For TaSnSe4 (P-3m1), the aim is a density of 7.031 g/cm³ within 0.030 g/cm³, reached by varying the biaxial strain in the (0001) plane. The runs use PBE+D3(BJ) in VASP. Calculations are available only at the settings -3, -1.5, 0, +1.5 and +3 %.

A first calculation at 0 % yields 7.302 g/cm³. Physical reasoning fixes the next step. The present value is too high, and stretching a crystal usually lowers its density, so the search continues with +1.5 %, giving 7.149 g/cm³.

The last two runs, joined by a straight line, point to roughly +2.7 %. At +3 %, the closest setting that can be used, the result is 7.013 g/cm³. The result therefore matches the target of 7.031 g/cm³ within the tolerance, and no further runs are needed.